Task: find the biaxial strain in the (001) plane at which the strain normal to the plane of Fe3Co2Ni (P4/mmm) reaches -3.952 %, within 0.500 %. Calculations use PET-OMat-S in UPET. No settings other than -3, -1.5, +1.5 and +3 % can be run.

Starting at -3 %, the result is 6.181 %. The result so far is too high, and a crystal that is stretched in a plane usually gets thinner across it. On that basis the search continues with +1.5 %, which returns -2.160 %. The last two runs, joined by a straight line, point to roughly +2.5 %. Run at +3 %: -3.756 %. This agrees with the target within tolerance, which ends the search.